The task was to find, by calculation with PBEsol in VASP, the biaxial strain in the (11-20) plane at which In2Se3 (P6_1) has a volume per atom of 28.193 Å³ within 0.040 Å³. Keep in mind that we can run it at -2.25, -1.5, -0.75 and 0 %, and at no other setting.

I started at 0 %, which gave 28.719 Å³.

Up to now the value is too high. It is known that stretching a crystal usually gives it more volume. Following that, the search moves on to -1.5 %, where the result is 28.198 Å³.

This result is close enough to 28.193 Å³, so no further runs are needed. The search took two runs in total.